At what biaxial strain in the (001) plane does Si4SnC5 (I-4m2) have a density of 4.25 g/cm³, within 0.01 g/cm³? This is determined by calculation, using MACE-MPA-0 in MACE 0.3.16. For this study, calculations are possible at -1.5, -0.75, 0, +0.75 and +1.5 % and at no other setting.

At 0 % the result is 4.18 g/cm³. The result stands too low, and stretching a crystal usually lowers its density. On that basis -0.75 % is chosen next and gives 4.22 g/cm³. On a linear estimate the target lies at roughly -1.31 %, so the next run was at -1.5 %. It gives 4.25 g/cm³. This meets the target of 4.25 g/cm³ within tolerance. The search is complete after three runs.